Finding a given minimum direct gap among crystals that contain germanium

The task is to find, among 13 crystals that contain germanium, one with a minimum direct gap of 2.4 eV, within 0.1 eV. Candidates are calculated one by one with r2SCAN in VASP. Structure relaxation was done separately, with LDA.

The mean atomic mass is known for every candidate. It is given below:

```
candidate   structure  mean atomic mass (u)
HfTiSiGeO8      I-4m2                 37.92
ZrHfGe2O6      P4/mmm                 51.10
RuGe            P2_13                 86.85
TaAlGe2O6       Fm-3m                 44.92
Ge2SnO6          C222                 40.00
MgZnGe2O6          R3                 33.09
Ge5SnN8          R-3m                 42.42
Si4GeSn5         Imm2                 77.85
Si5Ge            C2/m                 35.51
SiGe             R-3m                 50.36
Hf2GeN4        P2_1/m                 69.38
LuTaGe2O6       Fm-3m                 59.72
Si2GeO6            C2                 24.98
```

Among crystals that contain germanium, those with a higher mean atomic mass mostly have a smaller minimum direct gap. We use this trend to choose the next candidate.

We start with MgZnGe2O6, which gives 4.0 eV. The result is above the target, so we pick a crystal with a higher mean atomic mass. This is ZrHfGe2O6, with 51.10 u. It yields 1.8 eV. By a linear estimate, the target corresponds to a mean atomic mass of about 46.19 u. Among those left, TaAlGe2O6 (44.92 u) is closest. The calculation gives 2.4 eV. This is within the tolerance. The search is complete.